## A screen of crystals that contain tin for a desired Young's modulus

Among 10 crystals that contain tin, the search is for a crystal with a Young's modulus of 37.1 GPa, within 7.0 GPa, and the candidates are taken one by one and calculated with MACE-MPA-0 using MACE 0.3.16.

Earlier calculations have already provided the mean nearest-neighbour distance for every candidate, and these values are collected below.

| candidate | mean nearest-neighbour distance (Å) |
|---|---|
| Cu2AgSn (Pmm2) | 2.759 |
| Si5Ge2SnC4 (R3) | 2.024 |
| ZnSnTeC (R3m) | 2.227 |
| KLaSn2O6 (Pmm2) | 2.208 |
| HfGeSn2O8 (P2/m) | 2.014 |
| Cu2GeSnO6 (R3) | 1.976 |
| Si7GeSnC7 (R3m) | 1.963 |
| Mn3Au3Sn2 (Amm2) | 2.799 |
| Ni12Sn3Sb (Pmm2) | 2.563 |
| Rb2SnBr6 (Fm-3m) | 2.931 |

Previous results for crystals that contain tin suggest an opposing trend: where the mean nearest-neighbour distance is larger, the Young's modulus is mostly lower, and the search draws on this. For the first candidate, Rb2SnBr6, the result is 12.7 GPa. The result is too low, so a candidate with a smaller mean nearest-neighbour distance is needed, and Cu2AgSn, at 2.759 Å, gives 68.5 GPa. A linear estimate based on the last two results suggests a mean nearest-neighbour distance of about 2.856 Å. Of the remaining crystals, Mn3Au3Sn2 (2.799 Å) lies nearest to this, and its result is 39.3 GPa. The search therefore ends with this crystal, which matches the target of 37.1 GPa after three runs.